Which of 10 crystals of space group I-42m that contain oxygen has a band gap of 3.597 eV, within 0.100 eV? The band gap is calculated with PBEsol in GPAW 26.7.0, one candidate at a time.

Previous calculations provide the formation energy for each candidate, shown in the table.

```
candidate  formation energy (eV/atom)
HfTi3O8                        -3.135
HfTiGe2O8                      -2.351
CsLuSn2O6                      -1.974
RbLaSn2O6                      -2.149
Zr2HfSnO8                      -3.061
Zr2HfTiO8                      -3.421
SrHfAl2O6                      -3.070
Hf3SnO8                        -3.059
LaSn2O6                        -1.902
BaCaZr2O6                      -3.344
```

The formation energy serves as a guide here, since earlier results for crystals of space group I-42m that contain oxygen show that a higher formation energy mostly comes with a smaller band gap.

The calculation for SrHfAl2O6, the first candidate, yields 3.175 eV.

Below the target. Next is BaCaZr2O6, whose formation energy is lower at -3.344 eV/atom, with a result of 3.691 eV.

The crystal fits the target 3.597 eV. The search is finished.